The aim is to find the pressure at which ZrN (rock salt) has a linear thermal expansion coefficient at 300 K of 6.55 ×10⁻⁶/K, to within 0.08 ×10⁻⁶/K. Each trial setting is calculated with PET-OMAD-S using UPET 0.3.1. Runs are available at 0, 2.5, 5 and 10 GPa and at no other settings.

Starting at 10 GPa, we get a result of 5.02 ×10⁻⁶/K. With the starting setting at the edge of what is available and its result below the target, the search can only proceed in one direction. It moves to 5 GPa, where the calculation returns 5.87 ×10⁻⁶/K. At 0 GPa, the available setting closest to the linear estimate of 1.0 GPa from the last two runs, the result is 6.82 ×10⁻⁶/K. From the last two results, a linear estimate places the target at roughly 1.4 GPa. The run at 2.5 GPa, the nearest available setting, yields 6.40 ×10⁻⁶/K. Since 0 GPa and 2.5 GPa are neighbours among the available settings and the target of 6.55 ×10⁻⁶/K lies between their results, there is nothing further to try. Neither result is within the tolerance. The nearer one belongs to 2.5 GPa, at 6.40 ×10⁻⁶/K. Interpolating linearly between them, the target would be met at roughly 1.6 GPa.